The goal is a density of 2.6 g/cm³, within 0.1 g/cm³, for K2PO3F (Pnma). The setting to adjust is the share of K replaced by Cs, and each run uses r2SCAN in VASP 6.6.1. The settings that can be run are 0, 25, 50, 75 and 100 %, and nothing in between.

We start at 25 % and obtain 3.0 g/cm³. With the result above the target and only one run done, the direction is unclear. A run at 75 % gives 3.8 g/cm³. Since the last step went the wrong way, we go to 0 % instead and obtain 2.6 g/cm³. Since this is within the tolerance, no further runs are needed. In total the search took three runs.